For SiS2 (CdI2 type), the pressure is sought at which the lattice parameter c equals 5.2849 Å, within 0.0300 Å. Calculations with r2SCAN+D3(BJ), carried out in VASP, provide the answer. The available settings are restricted to 0, 2, 4 and 8 GPa, and no intermediate values can be computed.

The first run, at 0 GPa, gives 5.8386 Å. At this stage the result is too high. It is known that pressure usually shortens the lattice parameters, and the search therefore moves to 2 GPa, where the value is 5.6196 Å. On a linear estimate from the preceding two runs, the target should be met near 5.1 GPa. The next run is at 4 GPa, the nearest setting available, and gives 5.4844 Å. According to a straight line through the last two points, the target lies at about 7.0 GPa. Of the available settings, 8 GPa is nearest. It yields 5.3052 Å. The result is thus close enough to the target, and the search is complete after four runs.